# Computational search for a given band gap in crystals of space group Pmm2

r2SCAN+rVV10 calculations in VASP are used to identify, among 10 crystals of space group Pmm2, a crystal whose band gap equals 3.7 eV within 0.1 eV. One candidate is calculated at a time. Structural relaxation was performed separately, using PBE, before the properties were computed. The following table gives the mean atomic mass of each candidate, which is known in advance.

| candidate | mean atomic mass (u) |
|---|---|
| ZnCd3Te2SeS | 96.1 |
| MgCd2SnSe4 | 85.5 |
| MgCd2SnO4 | 54.0 |
| Ba2ScTaO6 | 59.7 |
| BaSrZr2O6 | 50.3 |
| Ti2TaNbSi2Ge2 | 71.4 |
| ZrSnPb2O6 | 72.0 |
| Co2NiRh | 69.9 |
| KZr2BiO6 | 52.7 |
| MgCd2SnS4 | 62.0 |

Candidates are selected on the basis that, for crystals of space group Pmm2, earlier results mostly link a higher mean atomic mass with a smaller band gap.

1. For Ti2TaNbSi2Ge2, chosen as the starting candidate, the band gap is found to be 0.0 eV.
2. As the result is too low, KZr2BiO6 is calculated next, its mean atomic mass of 52.7 u being lower. It yields 3.7 eV.

This crystal is therefore the one sought, and the search was ended after two runs.